Finding a suitable mean nearest-neighbour distance among crystals of space group R3m

In this example we search 11 crystals of space group R3m for one with a mean nearest-neighbour distance of 2.09 Å, within 0.03 Å. Each candidate's mean nearest-neighbour distance is calculated in turn with MACE-MPA-0 in MACE.

We can make use of the mean atomic mass, which is known for every candidate and given in this table.

\begin{tabular}{lr}
\hline
candidate & mean atomic mass (u) \\
\hline
Mn4Te2SeS & 73.2 \\
HgSnCO & 86.8 \\
AlGaIn2P4 & 56.3 \\
MgGeN2 & 31.2 \\
Hf4TiCN4 & 83.0 \\
ScAuTeS & 100.4 \\
Al3Ga2AsP4 & 41.9 \\
Pb5Te4S & 157.8 \\
SrTiSnPbO6 & 55.7 \\
ZrSi6C7 & 24.6 \\
LiFeO2 & 23.7 \\
\hline
\end{tabular}

Earlier results for crystals of space group R3m show that those with a higher mean atomic mass mostly have a larger mean nearest-neighbour distance. We use this to guide our choice.

We begin with Hf4TiCN4, which gives a mean nearest-neighbour distance of 2.24 Å.

That is too high, so we pick a crystal with a lower mean atomic mass: Mn4Te2SeS, whose mean atomic mass is 73.2 u. It gives 2.60 Å.

This time the rule of thumb fails: Mn4Te2SeS is further from the target than before. So mean atomic mass is not all that counts, and we keep going. Since the value is too high, we look for a lower mean atomic mass. LiFeO2 has 23.7 u, and its result is 2.09 Å.

This is within the tolerance, so this crystal is the one we were looking for.